Finding the share of O replaced by S that gives Mg2ZnCdO4 (Pm) the wanted lattice parameter b

For Mg2ZnCdO4 (Pm), we search for the share of O replaced by S that gives a lattice parameter b of 3.327 Å within 0.030 Å, calculating each setting with PBEsol in VASP. Keep in mind that calculations are available only at 0, 25, 50, 75 and 100 %, so the answer has to be one of these settings.

The calculation at 75 % comes out at 3.838 Å. Since the result lies above the target and a single run shows no trend, we add a run at 100 %. It gives 3.979 Å.

Moving away from the target tells us to reverse. A run at 50 % yields 3.685 Å. Continuing in the same direction to 0 %, we find 3.329 Å. This is within the tolerance, so the search stops here.